## The share of C replaced by N that brings ZrC (rock salt) to a chosen heat capacity at 300 K

At what share of C replaced by N does the heat capacity at 300 K of ZrC (rock salt) reach 19.70 J/(K·mol of atoms), within 0.05 J/(K·mol of atoms)? Calculations with PBEsol in VASP answer the question. Runs were possible at a fixed set of values, namely 0, 25, 50, 75 and 100 %.

The search begins at 50 %, which gives 19.46 J/(K·mol of atoms).

That is too low. A single run does not show which way to go, so a second run follows at 75 %. It gives 19.67 J/(K·mol of atoms). This result is close enough to the target of 19.70 J/(K·mol of atoms). The search is over after two runs.